We sought the share of Au replaced by Pt at which the lattice parameter a of Au (fcc) reaches 3.9664 Å within 0.0090 Å, using PBE calculations in VASP. Calculations are available only at the following settings: 0, 25, 50, 75 and 100 %.

The first setting, 75 %, gives a value of 4.0114 Å. This lies above the target. A second run at 25 %, needed to determine the direction of change, yields 4.1068 Å.

From a linear estimate based on the last two runs, the target should be reached near 99 %. The run at 100 %, the nearest available setting, gives 3.9678 Å. The result is within the tolerance, so no further runs were required.